For Pt2Mo (Immm), we look for the share of Pt replaced by Pd that gives a volume per atom of 15.717 Å³ within 0.020 Å³. Each run is a calculation with EAM in LAMMPS. Runs are available at 0, 37.5, 62.5 and 87.5 % and at no other settings.

Starting at 0 %, the value comes out as 15.397 Å³. An extreme setting was tried first. Its result falls short of the target, which leaves settings on one side only. Next: 62.5 %, with 15.550 Å³. The value moved toward the target without reaching it. Continuing in the same direction, 87.5 % gives 15.717 Å³. The result falls within the tolerance, and the search stops after three runs.